For MgGeO3 (R-3), the question was at which pressure its band gap would equal 4.070 eV, to within 0.010 eV. Runs with PBEsol in VASP were made to answer it. Only the settings 0, 1.5, 3 and 6 GPa were available for the runs.

The first run, at 0 GPa, gave 3.917 eV. At the outermost setting the value was too low. This left the settings on one side only, and of these 1.5 GPa was taken next. It gave 3.994 eV. A straight line through the last two runs reached the target at about 3.0 GPa. The nearest available setting was 3 GPa, which gave 4.072 eV. With 4.072 eV at 3 GPa, the target was met, after three runs.